Search for the pressure that brings the mean nearest-neighbour distance of MnGaCo2 (Heusler) to 2.451 Å, within 0.003 Å. The values are calculated with MACE-MPA-0 in MACE 0.3.16. The calculations can be done at 0, 4, 8 and 12 GPa and at no other setting.

First run: 0 GPa, giving 2.487 Å. Because pressure usually brings the atoms closer together and the current value is too high, the next setting to try is 4 GPa. This yields 2.469 Å.

By a linear estimate the target lies near 8.0 GPa. The nearest setting available is 8 GPa. Result: 2.452 Å. The tolerance is met. The search stops here.